### The biaxial strain in the (100) plane that gives Ta2NbMoC4 (C2/m) a chosen in-plane stress

At which biaxial strain in the (100) plane does the in-plane stress of Ta2NbMoC4 (C2/m) reach -6.257 GPa? A deviation of 0.900 GPa is allowed. The runs use MACE-MPA-0 in MACE. The settings at which a calculation may be performed are restricted to -1.5, -0.75, +0.75 and +1.5 %.

Start at -1.5 %. The result is -9.280 GPa.

So far the result was too low. It is known that more stretching needs more tensile stress. That pointed to -0.75 % as the next setting. The run gave -4.537 GPa. No setting meets the target of -6.257 GPa. The target lies between the results for -1.5 % and -0.75 %. These two settings are neighbours. Neither result is within the tolerance. The closest is -0.75 %, at -4.537 GPa. A straight line between the two results reaches -6.257 GPa at about -1.02 %.